# Finding a crystal with a given band gap among crystals of space group R32

Here is the question. Which of these 10 crystals of space group R32 has a band gap of 3.8 eV, within 0.2 eV? We calculate the band gap one candidate at a time, with rSCAN in VASP. The geometries were fixed in advance. They had been relaxed with r2SCAN. One thing is known in advance: the mean atomic mass. This table gives it for each candidate.

```
candidate,mean atomic mass (u)
KBe2BO3F2,17.1
SrTiAl2O6,28.5
Au5Sn,183.9
Nb3Ga2W3,121.2
Ga7Te10,103.8
SrHfAl2O6,41.6
LaFe3B4O12,27.1
Ag3BO3,54.6
SrZrAl2O6,32.9
LaLuAl2O6,46.4
```

We can lean on earlier results for crystals of space group R32. In those, the band gap is mostly smaller where the mean atomic mass is higher. So we pick candidates with that in mind.

First up is Ag3BO3, which gives 0.0 eV. The value is below the target. Next comes a crystal with a lower mean atomic mass: KBe2BO3F2, at 17.1 u. Its result is 6.9 eV. Use the last two results for a linear estimate. It gives a mean atomic mass near 33.9 u. The best match left is SrZrAl2O6, at 32.9 u, which gives 3.9 eV. This meets 3.8 eV within the tolerance. So the search has found its crystal.